This entry searches 11 crystals of three elements for a formation energy of -3.053 eV/atom within 0.100 eV/atom. Each candidate is calculated in turn with SevenNet-l3i5+D3(BJ) in SevenNet 0.13.0. Earlier calculations provide the volume per atom for all candidates, as shown here.

\begin{tabular}{lrr}
\hline
candidate & structure & volume per atom (Å³) \\
\hline
ZnSnO3 & C2/m & 12.5 \\
Na3TiF8 & Cmcm & 14.3 \\
GeSn3O8 & P2/m & 11.7 \\
CdGeAs2 & I-42d & 25.3 \\
ZrHf2O6 & Immm & 10.9 \\
AlIn3O6 & R3 & 11.7 \\
ZnHg5S6 & Pm & 24.8 \\
YAlN2 & C2/m & 11.7 \\
Zn3HgTe4 & P3m1 & 29.9 \\
MgZnF4 & Cmmm & 11.5 \\
Sc4GeO8 & C2/m & 12.1 \\
\hline
\end{tabular}

Within crystals of three elements, earlier data link a larger volume per atom with a higher formation energy in most cases. This guides the choice, and the rule is not applied beyond crystals of three elements.

1. Na3TiF8 comes first and gives -2.903 eV/atom.
2. Too high: the search moves to a smaller volume per atom, choosing ZnSnO3 (12.5 Å³). The result is -1.596 eV/atom.
3. With ZnSnO3, the result moved the wrong way despite its volume per atom. Other factors play a part, and the search goes on. The next candidate, ZrHf2O6, has a smaller volume per atom of 10.9 Å³ and gives -3.487 eV/atom.
4. The last two results, joined by a straight line, point to a volume per atom of about 11.3 Å³. Of the remaining crystals, MgZnF4 (11.5 Å³) is nearest, with -2.978 eV/atom.

This crystal is the one sought, and the search ends after four runs.